To find out at which biaxial strain in the (001) plane the density of Co2Ir (C2/c) equals 14.303 g/cm³ to within 0.030 g/cm³, a series of MACE-MPA-0 calculations was run in MACE. Only the settings -2.25, -1.5, -0.75 and 0 % were available for the runs.

I started with a run at 0 %, which gives 14.078 g/cm³. Physics gives a clear hint here: stretching a crystal usually lowers its density. With the value too low, the next setting to try was -0.75 %, and it produced 14.232 g/cm³. The previous step went the right way without getting far enough, and so the next run at -1.5 %, further on, gives 14.386 g/cm³. Neither -1.5 % nor -0.75 % meets the tolerance, although the target of 14.303 g/cm³ lies between their results and the two settings are neighbours. The closest result is 14.232 g/cm³, from -0.75 %. Drawing a straight line between both results gives about -1.10 % for the target.